The target is a mean nearest-neighbour distance of 2.4053 Å for AlCo (P2_13), with a tolerance of 0.0020 Å. The biaxial strain in the (111) plane is varied, and each setting is calculated with PET-OMat-S in UPET 0.3.1. Only the values 0, +1.2, +2.4 and +3.6 % can be sampled in the calculations.

The first run, at 0 %, gives 2.3840 Å.
The value is too low at this point. We moved to +2.4 %, since stretching a crystal usually moves its atoms apart. The new value is 2.4061 Å.
This is within the tolerance of the target. The search ends here.